## Screening crystals that contain molybdenum for a given Drude plasma energy

Among 10 crystals that contain molybdenum, a crystal is sought whose Drude plasma energy is 8.633 eV ± 0.200 eV. Candidates are calculated one by one with PBEsol in the unnamed plane-wave code. Known volume per atom of the candidates (earlier calculations):

```
candidate          volume per atom (Å³)
RuMo2 (I4/mmm)                   14.866
NbPtMo2 (P4/mmm)                 15.671
TaMoCN (Pmm2)                    10.419
TaWMo2 (F-43m)                   15.900
RuMo (R-3m)                      14.356
TiTaMo2 (Heusler)                15.831
TiMoN (I-4m2)                    11.697
ZrMo (CsCl type)                 17.956
WMoC2 (P-3m1)                    10.310
MoB2 (R-3m)                       9.006
```

Among crystals that contain molybdenum, a larger volume per atom has in earlier results mostly gone with a higher Drude plasma energy. The choice of candidates follows this rule.

Run 1: TiMoN, 3.072 eV. The value is below the target, which calls for a larger volume per atom. ZrMo, at 17.956 Å³, gives 8.666 eV. This is the crystal sought. The search is complete after two runs.